We seek, among 8 crystals that contain rubidium, a crystal whose minimum direct gap equals 10.3 eV to within 0.3 eV. Each candidate is computed in turn with G0W0@PBE in VASP. The structures used here come from relaxations with r2SCAN.

Below, the candidates are listed with their known mean atomic mass.

| candidate | mean atomic mass (u) |
|---|---|
| Rb2TiCl6 (Fm-3m) | 47.94 |
| Rb2PbCl6 (Fm-3m) | 65.65 |
| Rb2SiF6 (Fm-3m) | 34.78 |
| Rb2Se (antifluorite) | 83.30 |
| RbCaF3 (cubic perovskite) | 36.51 |
| RbI (CsCl type) | 106.18 |
| Rb2PtC2 (P-3m1) | 78.01 |
| RbAuSe (Cmcm) | 120.47 |

The choice of candidates relies on a trend from earlier results for crystals that contain rubidium: a higher mean atomic mass mostly goes with a smaller minimum direct gap. First in line is RbAuSe, with a minimum direct gap of 3.2 eV. A lower mean atomic mass is needed, and Rb2TiCl6 (47.94 u) is calculated next, returning 4.8 eV. Since the value is too low, Rb2SiF6 is tried next, having a lower mean atomic mass of 34.78 u. It yields 11.5 eV. Next comes RbCaF3, whose mean atomic mass of 36.51 u is closest to the linear estimate of 37.14 u. Its result is 10.2 eV. The result matches the target of 10.3 eV, so this crystal is the one sought.